**Going through crystals of four elements for one with the wanted maximum zone-centre phonon frequency without LO shift**

Task: among 12 crystals of four elements, find one with a maximum zone-centre phonon frequency without LO shift of 167.60 cm⁻¹ to within 20.00 cm⁻¹. Candidates are calculated one after another with PET-MAD-S 1.6 in UPET 0.3.1.

The candidates with their known mean atomic mass:

```
candidate    structure  mean atomic mass (u)
LiMgAlF6          P312                 19.14
HfNbAlC          P-3m1                 77.60
Ga3InSb2As2       P3m1                 89.67
Cs4WSnCl12      P4/mmm                 69.98
MgZn2BeS4          R3m                 36.54
AlGa2In3Sb6       P3m1                103.45
Pb4TeSeS2         P2/m                137.44
Zn2Cd3TeSe4         Cm                 91.15
TiWCN              R3m                 64.43
SnPbSeS            R3m                109.24
AlInBSb3            Cm                 86.32
Ga4SbAs2P           Pm                 72.68
```

The choice is guided by earlier results for crystals of four elements, where a higher mean atomic mass mostly came with a lower maximum zone-centre phonon frequency without LO shift.

1. Starting with AlGa2In3Sb6: 316.15 cm⁻¹.
2. Too high, so we chose Pb4TeSeS2, with a higher mean atomic mass of 137.44 u. It gives 175.37 cm⁻¹.

So this crystal is the one the search was after. Done after two runs.